We search 10 crystals of four elements for one with a mean nearest-neighbour distance of 2.55 Å, within 0.03 Å. Each candidate is calculated separately with PBEsol in VASP 6.6.1.

The table lists the known mean atomic mass of every candidate.

| candidate | structure | mean atomic mass (u) |
|---|---|---|
| Ga6SbAsP4 | Cm | 61.58 |
| Sn4TeSe2S | C2/m | 99.06 |
| CdHClO | P6_3mc | 41.22 |
| Nb2CuBiO6 | Pmm2 | 55.43 |
| Sc2Al2GaAs5 | Imm2 | 58.82 |
| ZnCu2SiS4 | Pmn2_1 | 43.60 |
| Al4CoNiIr2 | P4/mmm | 76.25 |
| Sc2GaInO6 | P-6m2 | 37.04 |
| Ta2W2Si3Ge | Pmm2 | 110.81 |
| YGeSbS4 | I-4m2 | 58.79 |

Among crystals of four elements, mean atomic mass and mean nearest-neighbour distance mostly rise together: a higher mean atomic mass tends to mean a larger mean nearest-neighbour distance. This guides our choice. First candidate: CdHClO, with 1.73 Å. This is too low, so we pick a crystal with a higher mean atomic mass: Sn4TeSe2S, at 99.06 u. It gives 2.95 Å. A straight line through the last two results puts the target at a mean atomic mass of about 80.10 u. Of the remaining crystals, Al4CoNiIr2 comes nearest (76.25 u). It gives 2.53 Å. The result meets the target of 2.55 Å, so this is our crystal.